Among 11 point defects in crystals that contain lead, the workflow searches for one with a maximum gap near the Fermi level of 1.389 eV within 0.040 eV. The maximum gap near the Fermi level is obtained from PBE calculations in VASP, one candidate at a time. Before the search begins, the distance to the site's neighbours of each candidate is taken from earlier calculations and listed in the table that follows.

| candidate | crystal structure | defect | mean distance to neighbours (Å) |
|---|---|---|---|
| SiPbC2 | P-4m2 | In-doped, cell of 32 atoms | 2.251 |
| PbS | I4/mmm | 12.5% Sb, −0.5% biaxial strain in the (001) plane | 2.912 |
| Pb4SeS3 | I4/mmm | Cl-doped, cell of 32 atoms | 3.125 |
| Pb8Te7Se | C2/m | 12.5% Sb | 3.157 |
| Ag2PbO2 | C2/c | 12.5% Mg | 1.925 |
| HfSnPb2O6 | Amm2 | 16.7% N | 2.189 |
| ZrTiPb2O6 | P4mm | Lu-doped, cell of 40 atoms | 2.176 |
| Pb6SeS5 | P-3m1 | 16.7% Cu | 2.867 |
| SnPbTe2 | R-3m | 14.3% Sb | 3.145 |
| SrTi2PbO6 | I4mm | Ga-doped, cell of 40 atoms | 2.571 |
| Li4PbSe2I2 | P4/mmm | Br-doped, cell of 36 atoms | 2.949 |

For point defects in crystals that contain lead, earlier results indicate that the maximum gap near the Fermi level is mostly smaller where the distance to the site's neighbours is larger. The search uses this to decide which candidate to try.

The first calculation is for Br-doped Li4PbSe2I2. Its maximum gap near the Fermi level comes out as 0.888 eV.

Because the value is too low, the search turns to Ga-doped SrTi2PbO6, which has a smaller distance to the site's neighbours (2.571 Å). The calculation gives 1.178 eV.

From the last two points, a straight line predicts a distance to the site's neighbours of roughly 2.296 Å. The nearest remaining crystal is In-doped SiPbC2, with 2.251 Å. It yields 0.848 eV.

With In-doped SiPbC2, the result moved away from the target instead of toward it. The distance to the site's neighbours is a useful guide but not a complete one, and the search continues. Since the value is too low, a candidate with a smaller distance to the site's neighbours is chosen next. This is Ag2PbO2 with 12.5% Mg, whose distance to the site's neighbours is 1.925 Å, and its result is 1.383 eV.

At 1.383 eV, the value for Ag2PbO2 with 12.5% Mg is within the tolerance. The search is complete after four runs.